Goal: find the pressure that gives Rb4PCl (P-6m2) a density of 3.56 g/cm³, to within 0.04 g/cm³. Method: PBEsol in Quantum ESPRESSO. The available settings are 0, 0.5, 1 and 2 GPa. No other values can be run.

We start at 0 GPa. The result is 3.24 g/cm³. So far the value is too low. Physics helps here: pressure raises the density. The next run therefore uses 1 GPa and gives 3.48 g/cm³. That moved toward the target but did not reach it. We continue to 2 GPa, which gives 3.66 g/cm³. The search ends without a match. The target of 3.56 g/cm³ falls between the results for 1 GPa and 2 GPa. These are neighbouring settings, but both miss the tolerance. We report 1 GPa, which gives 3.48 g/cm³. Linear interpolation puts the target near 1.44 GPa.

The table lists all runs described above, in the order they were made.

```
pressure (GPa)  density (g/cm³)
0                          3.24
1                          3.48
2                          3.66
```